Runs with r2SCAN in VASP are used to find the thickness of a film with (10-10) faces at which ZnSe (wurtzite) reaches a minimum direct gap of 2.79 eV. A deviation of up to 0.03 eV is accepted. Calculations are available only at 3.5, 6.9, 10.4 and 13.8 Å.

The starting point is 13.8 Å. There the value is 2.16 eV. The first run used an extreme setting. Its value was too low. Only settings on one side remain. The next run uses 10.4 Å. It gives 2.23 eV.

The direction is right, the step too short. The next setting is 3.5 Å. It yields 2.79 eV. The tolerance is met. The search took three runs in total.